Adjustment of biaxial strain in the (001) plane to obtain a prescribed volume per atom for BaSn2PbO6 (Amm2)

This section describes a search for the biaxial strain in the (001) plane that brings the volume per atom of BaSn2PbO6 (Amm2) to 15.110 Å³, with a tolerance of 0.030 Å³. All runs use SevenNet-l3i5 in SevenNet. Only the settings 0, +1, +2 and +3 % are available for runs.

At 0 %, a value of 14.511 Å³ is obtained in the first run. The value obtained so far is too low. Since stretching a crystal usually gives it more volume, the next run is made with +2 %, which gives 14.911 Å³. A straight line through the last two runs reaches the target at about +3.0 %. The nearest available setting, +3 %, is used next and gives 15.114 Å³. This result is accepted as within the tolerance, and the search is concluded.